The share of In replaced by Al is sought at which InN (zinc blende) has a shear modulus of 63.66 GPa within 3.00 GPa. Each run is a PBE calculation in Quantum ESPRESSO. Runs can be performed at 25, 50, 75 and 100 % and at no other setting.

First run: 50 %, with 78.63 GPa.

This is too high, and one run does not show which way to go, so a second run follows at 100 %. It gives 119.84 GPa.

A straight line through the last two runs reaches the target at about 32 %. The nearest available setting, 25 %, gives 64.49 GPa.

The target 63.66 GPa is met within the tolerance, which ends the search after three runs.